### Selecting among crystals that contain tungsten by shear modulus

There are 14 crystals that contain tungsten to choose from. We look for one with a shear modulus of 113 GPa, within 5 GPa, calculating one candidate at a time with PET-OMAD-S in UPET.

Earlier calculations give the formation energy of every candidate. These values are collected in the following table.

\begin{tabular}{lrr}
\hline
candidate & structure & formation energy (eV/atom) \\
\hline
TaW2 & Fmmm & -0.0448 \\
RuWN & P4/nmm & -0.1920 \\
AlWMo2 & P4\_2/mmc & -0.1723 \\
Re3WB8 & Imm2 & -0.4474 \\
NbW3 & P2/m & -0.0302 \\
HfWCN & P3m1 & -0.7333 \\
TaWCN & Cm & -0.7019 \\
Ta4WC5 & I4/m & -0.5081 \\
TaWMoP3 & P3m1 & -0.7504 \\
TiWSi4 & Cmme & -0.4846 \\
TaW2CN2 & P-6m2 & -0.6839 \\
NbW2Si6 & C2/m & -0.4847 \\
ReW6Mo & P2/m & 0.0173 \\
WMoSi2Ge2 & P4mm & -0.3096 \\
\hline
\end{tabular}

Among crystals that contain tungsten, a higher formation energy has in earlier results mostly gone together with a lower shear modulus. The search draws on this tendency.

The first candidate is Re3WB8. Its shear modulus comes out as 248 GPa.

The result exceeds the target. We therefore turn to ReW6Mo, whose formation energy of 0.0173 eV/atom is higher. Its value is 112 GPa.

This value is close enough to the target of 113 GPa. The search among the crystals ends here.